## Selection of a crystal from crystals that contain oxygen by its longitudinal speed of sound

Among 14 crystals that contain oxygen, one with a longitudinal speed of sound of 6.030 km/s is sought. The tolerance is 0.200 km/s. Calculations use PBEsol+D3(BJ) in SIESTA 5.4.2 and cover one candidate per run. For each candidate, the mean atomic mass is already known. It is given below.

| candidate | structure | mean atomic mass (u) |
|---|---|---|
| MgO | rock salt | 20.2 |
| SrMgO2 | P4/mmm | 36.0 |
| BaSrAgSbO6 | I-4 | 55.1 |
| ZnSnO3 | R32 | 46.4 |
| SiO2 | rutile | 20.0 |
| Ba2AgSbO6 | I4/m | 60.0 |
| LuAl3O6 | R3 | 35.2 |
| SrO | rock salt | 51.8 |
| GeO2 | rutile | 34.9 |
| Ca8Bi4SO | Cmmm | 86.0 |
| SrMg3O4 | Pm-3m | 28.1 |
| Ca2MgO3 | P-3m1 | 25.4 |
| In2O3 | R-3c | 55.5 |
| Sr6SnPbO2 | Fm-3m | 88.4 |

For crystals that contain oxygen, earlier results link the mean atomic mass to the longitudinal speed of sound. A higher mean atomic mass mostly means a lower longitudinal speed of sound. Candidates are chosen accordingly. The first calculation is for Ca2MgO3. The result is 8.465 km/s. Too high. The next pick is ZnSnO3, whose mean atomic mass is higher, at 46.4 u. It gives 6.138 km/s. The condition is fulfilled by this crystal. No further candidates are examined.